Using PBEsol as run in VASP, calculations are performed for NaCl (rock salt) at several values of the strain along [110] under uniaxial stress until its transverse strain lies within 0.050 % of -0.466 %. Runs can be carried out only at -1.6, -0.8, +0.8 and +1.6 %, so the answer has to be found among these settings.

Starting at -0.8 %, the calculation returns 0.232 %. A crystal that is stretched in one direction usually shrinks across it, as is known from physics. With the current value too high, this fixes the side on which the next setting lies, and +1.6 % was therefore run. Its result was -0.449 %. The value now agrees with the target of -0.466 % within the tolerance, and the search is complete after two runs.